In this exercise, the biaxial strain in the (0001) plane is varied until the mean nearest-neighbour distance of La4Y2O9 (R3) lies within 0.0005 Å of 2.3223 Å. The mean nearest-neighbour distance is calculated with PBEsol in the unnamed code. Keep in mind that calculations are possible at -1, -0.5, 0, +0.5 and +1 % only.

At 0 %, the first run gives 2.3256 Å. So far the result is too high, and it is known that stretching a crystal usually moves its atoms apart. The search therefore continues with -0.5 % and obtains 2.3222 Å.

That is close enough to 2.3223 Å to lie within the tolerance, so the search stops after two runs. Exactly 2.3223 Å corresponds, by interpolation between the runs, to about -0.485 %.